In this section, the thickness of a film with (100) faces was sought at which the band gap of MgZn3S4 (Pmn2_1) reached 2.820 eV to within 0.020 eV. The runs were made with PBEsol in VASP 6.6.1. Only the settings 3.8, 5.7, 7.7 and 9.6 Å were open to calculation.

Starting at 5.7 Å, the calculation gave 2.878 eV. As the result lay above the target and the direction was not yet known, a second run was made at 9.6 Å. This gave 2.734 eV. The runs at 5.7 Å and 9.6 Å enclosed the target. The next setting, 7.7 Å, was taken from between them and gave 2.823 eV. Since the value was within the tolerance, the search concluded, having required three runs in all.